Using SCAN in VASP, we calculate the minimum direct gap of 10 crystals that contain gallium one by one until one comes within 0.100 eV of 2.273 eV. Before these calculations, all structures were relaxed with PBE. We already have the mean atomic mass for each candidate, so we list it here:

```
candidate    structure  mean atomic mass (u)
GaAlN2          Pmc2_1                    31
GaBiO3            C2/m                    65
Al3GaS6             R3                    34
La2ScGaO6       P4/mmm                    49
Al3Ga2Sb4As        R3m                    78
GaCuO2        P6_3/mmc                    41
Ga7InAs3P5          Cm                    61
GaInN2          Pmc2_1                    53
AlGaIn2O6           Cm                    42
Y2AlGaO6            R3                    37
```

To choose among the candidates, we lean on earlier results for crystals that contain gallium. In those, a higher mean atomic mass mostly came with a smaller minimum direct gap.

1. The first candidate is GaInN2, and its minimum direct gap comes out as 0.622 eV.
2. That is too low, so we pick a crystal with a lower mean atomic mass next: Al3GaS6, whose mean atomic mass is 34 u. It gives 2.500 eV.
3. A linear estimate based on the last two results lands at a mean atomic mass of about 36 u. The nearest remaining candidate, Y2AlGaO6 (37 u), gives 4.106 eV.
4. The result for Y2AlGaO6 went the wrong way, so the mean atomic mass alone does not decide it. We continue with the search. To bring the value down, we choose a crystal with a higher mean atomic mass, namely AlGaIn2O6 (42 u). The result is 2.224 eV.

The result falls inside the tolerance, so this crystal is the one we were after.